**Finding a crystal with a wanted band gap among crystals of three elements**

This search goes through 11 crystals of three elements looking for a band gap of 3.49 eV within 0.10 eV. The band gap of each candidate comes from a separate G0W0@PBE calculation in VASP. The geometries going into these calculations come from a prior relaxation with PBE+D3(BJ).

For every candidate the mean atomic mass is known in advance, as shown here.

| candidate | structure | mean atomic mass (u) |
|---|---|---|
| SiCO4 | Cmmm | 17 |
| WTeSe | R3m | 130 |
| La2I3Cl3 | Amm2 | 96 |
| GaInS2 | Pm | 62 |
| BiSbTe3 | R3m | 143 |
| W3MoSe8 | Pmm2 | 107 |
| GaSBr | Pmmn | 61 |
| WMoO4 | Cm | 57 |
| Sb2Te2Se | R3m | 116 |
| BiIO | P4/nmm | 117 |
| Mg2AsI | R3m | 63 |

Earlier results for crystals of three elements show that those with a higher mean atomic mass mostly have a smaller band gap. This guides which candidate to try next. The first candidate is WTeSe, and its band gap comes out at 0.98 eV. We need to go up, so we try GaSBr, whose mean atomic mass of 61 u is lower. The calculation gives 2.42 eV. Below target. Going to a lower mean atomic mass, we calculate SiCO4 (17 u) and get 3.44 eV. This is the crystal we were looking for, and the search ends here.